Target: a strain normal to the plane of 4.5 % for CoPtIrRuSi8 (Pmm2), within 0.4 %. Setting varied: biaxial strain in the (001) plane. Method: PBEsol in Quantum ESPRESSO. For this question, the choice is limited to -2.4, -1.2, +1.2 and +2.4 %, since those are the only settings at which runs are possible.

We start at -1.2 %. This gives 2.5 %. At this point the result is too low. It is known that a crystal that is stretched in a plane usually gets thinner across it. Following that, the next run uses -2.4 %, and the value there is 4.5 %. This falls inside the tolerance, so no further runs are needed. In total the search took two runs.